This search looks for the strain along [001] under uniaxial stress that gives MgSe (rock salt) a volume per atom of 19.86 Å³, to within 0.02 Å³. Each run is an LDA calculation in the unnamed code. Runs can be made at 0, +1.2, +2.4 and +3.6 % only.

The search starts at 0 %. This gives 19.59 Å³.

The result so far was too low. Since stretching a crystal usually gives it more volume, the next run used +1.2 %. It gave 19.73 Å³.

A linear estimate from the last two runs puts the target near +2.3 %. The closest setting is +2.4 %, which gives 19.87 Å³.

The result lies within the tolerance. No further runs were needed.

The table below lists all runs described above, in the order in which they were made.

```
strain (%)  volume per atom (Å³)
0                          19.59
1.2                        19.73
2.4                        19.87
```